The question was at which pressure the volume per atom of Y (hcp) reached 29.2 Å³, within 0.2 Å³. We answered it with PBE calculations in CP2K. We could run the calculations at 0, 1.5, 3, 4.5 and 6 GPa and at no other settings.

The first run was at 1.5 GPa. It gave 31.8 Å³.

Pressure lowers the volume per atom. The value so far was too high, so this fixed the side to search. We ran 4.5 GPa and obtained 29.9 Å³.

A linear estimate put the target at about 5.6 GPa. The next run used 6 GPa, the nearest setting. Result: 29.1 Å³.

The target was 29.2 Å³, and this result fell within the tolerance. The search ended.